The aim is to find, among 10 crystals of space group P3m1, one with an elastic constant C13 of 44.5 GPa within 6.0 GPa. Candidates are calculated one at a time with SevenNet-0 in SevenNet 0.13.0.

Earlier calculations give the mean nearest-neighbour distance of each candidate, listed below.

```
candidate	mean nearest-neighbour distance (Å)
Si3Ge2Sn	2.46
La2LuY3O9	2.32
NbMo2CN2	2.17
GaIn2Sb2As	2.70
NbW2CN2	2.16
Al2Ga3InSb6	2.71
NbCr2CN2	2.09
MgZnO2	2.00
Li3LaSbP	2.72
TaVN2	2.01
```

Within crystals of space group P3m1, earlier data show that crystals with a larger mean nearest-neighbour distance mostly have a lower elastic constant C13. This is used to direct the search.

For the first candidate, MgZnO2, the elastic constant C13 is found to be 88.6 GPa. As the value is above the target, NbMo2CN2 is tried next, having a larger mean nearest-neighbour distance (2.17 Å). It yields 184.8 GPa. The result for NbMo2CN2 does not follow the rule of thumb and lies further from the target. Factors other than the mean nearest-neighbour distance must matter, so the search is continued. Since the result is too high, Li3LaSbP is chosen next for its larger mean nearest-neighbour distance of 2.72 Å. The result is 31.7 GPa. The last two results, joined by a straight line, point to a mean nearest-neighbour distance near 2.67 Å. The closest remaining candidate, GaIn2Sb2As (2.70 Å), gives 29.3 GPa. Contrary to expectation, the result for GaIn2Sb2As moved away from the target. This shows that the mean nearest-neighbour distance alone is not decisive. The search proceeds. As the value is below the target, Si3Ge2Sn is tried next, having a smaller mean nearest-neighbour distance (2.46 Å). It yields 43.9 GPa. This crystal fulfils the requirement. No further candidates are examined.